This record follows a search for the biaxial strain in the (110) plane that brings the minimum direct gap of Ce2SiSnO8 (I-4m2) to 1.402 eV, within 0.004 eV. All runs used PBE in VASP. Keep in mind that runs exist for -2, -1, 0, +1 and +2 % only.

The search begins with a run at +1 %. The result is 1.344 eV. This value is too low. With only one run we cannot tell in which direction to move, so we try 0 % next and get 1.367 eV. Right direction, not far enough. The next run is at -2 %, which gives 1.403 eV. That is close enough to the target of 1.402 eV, and the search ends after three runs.